For CaMgMo2N6 (Cm), the strain normal to the plane is to be brought to 1.690 % within 0.200 % by choosing the biaxial strain in the (010) plane. Runs use PET-OMAD-S in UPET 0.3.1. The choice is restricted to -2, -1, +1 and +2 %.

Starting at −1 %, the value comes out at 0.874 %. −2 % is tried next because the value so far is too low and a crystal that is stretched in a plane usually gets thinner across it. The result is 1.745 %. This is close enough, and the search ends. By interpolation, the setting for exactly 1.690 % is about −1.94 %.